I ask at which biaxial strain in the (0001) plane the volume per atom of SbI3 (R-3) reaches 40.948 Å³, within 0.040 Å³, and answer this with PET-OMat-S+D3(BJ) calculations in UPET 0.3.1. Calculations were feasible at -0.5, 0, +0.5 and +1 % and at no other setting.

My first run, at 0 %, gives 40.355 Å³. At this point my result was too low. It is known that stretching a crystal usually gives it more volume, so the next setting I chose was +0.5 %, and it yielded 40.657 Å³. A linear estimate from the last two points gives about +0.98 %. I therefore run at +1 %, the nearest available setting, and get 40.949 Å³. This matches the target of 40.948 Å³ within the tolerance, so I stopped the search after three runs.